For NbS (NiAs type), the pressure giving a lattice parameter a of 3.250 Å within 0.002 Å is located with r2SCAN calculations in the unnamed code. Calculations are available only at 0, 2.5, 5 and 7.5 GPa.

The calculation at 5 GPa comes first and gives 3.264 Å. The result is too high. It is known that pressure usually shortens the lattice parameters, which points to 7.5 GPa. The run at 7.5 GPa gives 3.249 Å. The target of 3.250 Å is thus met within tolerance, after two runs.